The elastic constant C33 of LuPO4 (I4_1/amd) as a function of pressure: search for the target value

At which pressure does the elastic constant C33 of LuPO4 (I4_1/amd) come to 413.1 GPa, within 3.0 GPa? This is answered by PBEsol calculations carried out in VASP 6.6.1. Runs are restricted to 0, 3, 6 and 12 GPa, and no other settings can be used.

Starting at 0 GPa, the result is 381.8 GPa. A result below the target was obtained at the very first setting, which lay at one end of the range. Only one direction was therefore left open, and 3 GPa was run next, giving 398.3 GPa.

A straight line through the last two runs reaches the target at about 5.7 GPa. The nearest available setting is 6 GPa, which gives 414.3 GPa. This result lies within the tolerance of the target value, so no further runs were made.

The table below gives every run described above, in the sequence in which the runs were carried out.

```
pressure (GPa)  C33 (GPa)
0                   381.8
3                   398.3
6                   414.3
```